### Crystals of space group P2_1/c that contain oxygen: identification of a crystal with a specified mean nearest-neighbour distance

Among 14 crystals of space group P2_1/c that contain oxygen, a crystal with a mean nearest-neighbour distance of 1.488 Å, within 0.020 Å, was sought. The mean nearest-neighbour distance was calculated for one candidate at a time with PET-MAD-S 1.6 in UPET.

The following table lists the known mean atomic mass of each candidate.

```
candidate  mean atomic mass (u)
La2Se2O                   90.35
TaNO                      70.32
LiBO2                     12.44
Sb2O5                     46.22
CrPbO4                    53.87
SnSiO4                    35.13
ZrO2                      41.07
ZrHfO4                    55.62
TiO2                      26.62
HfO2                      70.16
Mg3P2O8                   20.22
TaMoO4                    56.82
WO3                       57.96
LiTaO3                    47.18
```

Earlier results for crystals of space group P2_1/c that contain oxygen show that those with a higher mean atomic mass mostly have a larger mean nearest-neighbour distance. This trend guided the choice of candidates.

The search starts with ZrHfO4, which gives 2.090 Å. The value lies above the target. Mg3P2O8, whose mean atomic mass is lower at 20.22 u, was calculated next and gives 1.642 Å. The result is too high. The next candidate, LiBO2, has a lower mean atomic mass (12.44 u) and gives 1.493 Å. With this result within the tolerance, the search is complete. It required three runs.